This section shows how the pressure needed for a minimum direct gap of 1.47 eV in Na2LiAg2F5 (Imm2) can be found by calculation. We accept a deviation of 0.01 eV and use PBE in VASP 6.6.1. It should be kept in mind that runs are possible at 0, 3, 6, 9 and 12 GPa and at no other settings.

At 0 GPa, the calculated value is 1.37 eV. With the first run at an end of the range and its result too low, the remaining candidates lie on one side. 6 GPa is run next and gives 1.40 eV. We moved the right way, but not far enough. The next run is therefore at 12 GPa, further on, and gives 1.47 eV. This lies within the tolerance, and we stop the search at this point.